The search seeks, among 10 crystals that contain barium, one with a volume per atom of 14.724 Å³ to within 0.700 Å³, calculating each candidate in turn with PBEsol in GPAW.

The candidates, with their known mean atomic mass:

| candidate | structure | mean atomic mass (u) |
|---|---|---|
| BaCaZrHfO6 | I-4 | 54.31 |
| Ba2YTaO6 | P4/mmm | 64.05 |
| BaFeO3 | cubic perovskite | 48.23 |
| Ba3BiN | Pm-3m | 127.00 |
| Ba2YNbO6 | Fm-3m | 55.25 |
| BaAlAuH6 | F-43m | 40.81 |
| Ba4ICl3F4 | I4mm | 71.55 |
| BaSn5 | P6/mmm | 121.81 |
| BaTi2PbO6 | Amm2 | 53.63 |
| Ba2In2O5 | Ima2 | 64.92 |

Earlier results for crystals that contain barium show that those with a higher mean atomic mass mostly have a larger volume per atom, which guides the choice of candidates.

1. Calculation begins with Ba3BiN, whose volume per atom is 33.268 Å³.
2. The value is too high. BaTi2PbO6 is calculated next, because its mean atomic mass of 53.63 u is lower. The result is 12.573 Å³.
3. From the last two results, a linear estimate gives a mean atomic mass of about 61.26 u. The closest candidate left is Ba2YTaO6 (64.05 u), which gives 15.022 Å³.

It is thus the crystal sought, found after three runs.